At which biaxial strain in the (001) plane does the mean nearest-neighbour distance of NiPdPt2Si4 (Pm) come to 2.3782 Å, within 0.0004 Å? This is determined here by calculations with PBEsol, carried out in SIESTA 5.4.2. Runs can be performed at -1.5, -0.75, 0, +0.75 and +1.5 %, and at no settings in between.

At +1.5 %, the first calculation gives a value of 2.3825 Å. At this point the result is too high. It is known that stretching a crystal usually moves its atoms apart. This points the search toward +0.75 %, where the value is 2.3806 Å. A straight line through the last two runs reaches the target at about -0.20 %. The nearest available setting is 0 %, which gives 2.3782 Å. Since this falls within the tolerance, the search is finished.